# The biaxial strain in the (0001) plane that gives Si2GeC (R3m) a chosen volume per atom

Here, PBE calculations in VASP locate the biaxial strain in the (0001) plane that gives Si2GeC (R3m) a volume per atom of 17.00 Å³ to within 0.06 Å³. Only the settings 0, +1.5, +3 and +4.5 % are available for this search.

Starting at 0 %, the calculation gives 16.19 Å³.

So far the result is too low, and stretching a crystal usually gives it more volume. The next run therefore uses +3 % and yields 17.01 Å³.

With this result inside the tolerance, the search concludes after two runs.

The runs, interpolated, reach exactly 17.00 Å³ at about +2.96 %.